Search among crystals that contain oxygen for a target elastic constant C44

To find which of 16 crystals that contain oxygen reaches an elastic constant C44 of 77.93 GPa within 3.00 GPa, we ran MACE-MPA-0 calculations in MACE, one candidate at a time.

The formation energy of each candidate was already known from earlier calculations and is listed below.

```
candidate,structure,formation energy (eV/atom)
CsCa4AsO3,P-6m2,-1.955
CaHfAl2O6,P4/mmm,-3.041
SrRuO3,cubic perovskite,-1.890
Mg2Zn2HgO5,R3m,-1.767
Ba3SnO,Pm-3m,-1.448
RbScSiO4,P6_3,-3.047
Ba4Se3O,Pm-3m,-2.001
Zn4SiSnO8,I-4,-1.842
Sc3Zn2GaO8,R-3m,-2.756
Lu4Y2O9,R3,-3.726
LuGa3O6,R3,-2.410
SrGdCuO4,I4mm,-2.337
RuPbO4,P-42_1m,-1.084
ZrNbPb2O6,Fm-3m,-2.309
LaLuSc2O6,P-3m1,-3.663
Ba4CaSn5O15,P4/mmm,-2.309
```

For crystals that contain oxygen, earlier results indicated that the elastic constant C44 is mostly lower where the formation energy is higher. The choice was guided by this. First calculated was Ba3SnO, with an elastic constant C44 of 23.53 GPa. The value was below the target. We moved to a lower formation energy and took LuGa3O6 (-2.410 eV/atom), which gave 64.76 GPa. A straight line through the last two results put the target at a formation energy of about -2.717 eV/atom. The nearest remaining candidate was Sc3Zn2GaO8 (-2.756 eV/atom), which gave 61.42 GPa. Sc3Zn2GaO8 did not follow the rule of thumb: its result lay further from the target. The formation energy was not all that mattered, so we kept going. Since the result was too low, we chose RbScSiO4, with a lower formation energy (-3.047 eV/atom). Its result was 19.31 GPa. The result for RbScSiO4 moved away from the target, against the rule of thumb, so the formation energy was not all that counted. The search went on. Since the result was too low, we chose Lu4Y2O9, with a lower formation energy (-3.726 eV/atom). Its result was 86.16 GPa. Following a straight line through the last two points, we aimed for a formation energy of about -3.642 eV/atom. The nearest remaining crystal, LaLuSc2O6 at -3.663 eV/atom, gave 80.01 GPa. The result was within the tolerance, and the search ended with this crystal.